## Adjusting biaxial strain in the (001) plane to reach a target Fermi velocity in ScRu (CsCl type)

To find the biaxial strain in the (001) plane at which ScRu (CsCl type) has a Fermi velocity of 4.918 ×10⁵ m/s within 0.010 ×10⁵ m/s, runs at several settings are calculated with PBE in SIESTA. Calculations are available only at -1.5, -0.75, 0, +0.75 and +1.5 %.

A first run at 0 % yields 4.983 ×10⁵ m/s.

Too high so far. A second run at -1.5 % is needed to see which way to go, and it gives 5.069 ×10⁵ m/s.

Going the other way, the next run is at +0.75 %, which gives 4.919 ×10⁵ m/s.

This meets the target of 4.918 ×10⁵ m/s within the tolerance, which ends the search.

All the runs described above are collected in the following table, in the order they were carried out.

| strain (%) | mean Fermi velocity (×10⁵ m/s) |
|---|---|
| 0 | 4.983 |
| -1.5 | 5.069 |
| 0.75 | 4.919 |